The pressure required for a prescribed band gap in CsInSO (Pmm2)

Using Quantum ESPRESSO 7.5 at the PBE level, I search for the pressure that brings the band gap of CsInSO (Pmm2) to 0.425 eV, with a tolerance of 0.009 eV. For this question I was limited to 0, 1.5, 3 and 4.5 GPa.

The initial run at 0 GPa gives a value of 0.299 eV.

I began at an extreme of the setting range and obtained a value below the target. That left settings on one side only, and I continued with 3 GPa, which yielded 0.431 eV.

This is close enough to 0.425 eV to meet the tolerance, and I stopped there.

An interpolation between the runs places exactly 0.425 eV near 2.86 GPa.